Search over biaxial strain in the (0001) plane for a chosen density of KMgNiIO6 (P312)

For KMgNiIO6 (P312), the biaxial strain in the (0001) plane giving a density of 3.58 g/cm³, to within 0.01 g/cm³, was sought through a series of calculations with PBEsol in VASP 6.6.1. The runs were restricted to the following settings: 0, +1.2, +2.4 and +3.6 %.

At +2.4 %, the starting point, the result was 3.65 g/cm³.

The value so far was too high. Since stretching a crystal usually lowers its density, the next run used +3.6 %, which gave 3.58 g/cm³. With this value inside the tolerance, the search was complete after two runs.